This part concerns BN (Fmm2). Using mBJ calculations in VASP, I search for the biaxial strain in the (010) plane at which its band gap is 4.876 eV, give or take 0.020 eV. The crystal structures used here had already been relaxed with rev-vdW-DF2 before I ran these calculations. For this question I am limited to the settings 0, +1.5, +3 and +4.5 %, and I cannot place runs between them.

I started at 0 %, which gives 5.069 eV.

Since the first value, taken at one end of the available settings, was too high, the remaining candidates all lie on a single side. Next comes +1.5 %, and it gives 4.970 eV.

On a linear estimate through the last two runs, the target lies at about +2.9 %. I used +3 %, the nearest available, and obtained 4.869 eV.

That is close enough to the target of 4.876 eV, and the search ends here.